Finding a target density among crystals of space group Amm2 that contain nitrogen

We search 12 crystals of space group Amm2 that contain nitrogen for a density of 13.752 g/cm³, within 0.400 g/cm³. Each candidate is calculated in turn with PBE in the unnamed code.

We already know the mean atomic mass of every candidate. The values are listed here.

| candidate | mean atomic mass (u) |
|---|---|
| Ga3InN4 | 47.50 |
| SnH5CI3N2 | 45.37 |
| Al3B3PN5 | 17.87 |
| AlIn3P3N | 59.80 |
| SiPN3 | 20.22 |
| Sr4Ga2PN | 66.86 |
| Sc6AlGa3N10 | 32.30 |
| BaCa3Zn2N4 | 44.44 |
| YScInN3 | 48.45 |
| Ta6CN5 | 97.31 |
| Ba3CaZn2N4 | 63.89 |
| V2W5N7 | 79.94 |

Earlier results for crystals of space group Amm2 that contain nitrogen show that those with a higher mean atomic mass mostly have a higher density. This guides the choice of candidate.

The first candidate is Ga3InN4. Its density comes out at 6.161 g/cm³. The result is too low. We turn to a higher mean atomic mass and choose Ta6CN5 (97.31 u). It yields 13.890 g/cm³. This is the crystal that was looked for. The search took two runs.